# Thickness of a film with (110) faces needed for a chosen minimum direct gap in HfSiO4 (I4_1/amd)

We looked for the thickness of a film with (110) faces at which the minimum direct gap of HfSiO4 (I4_1/amd) comes to 4.45 eV, allowing a tolerance of 0.03 eV. Each run used PBE in CP2K. Calculations are available only at the following settings: 4.7, 7, 9.4 and 11.7 Å.

A first calculation at 7 Å yields 4.24 eV. The result lies below the target. To learn which way to move, a second run was made at 9.4 Å, and it gives 4.44 eV. That meets the target within the tolerance, which ends the search after two runs.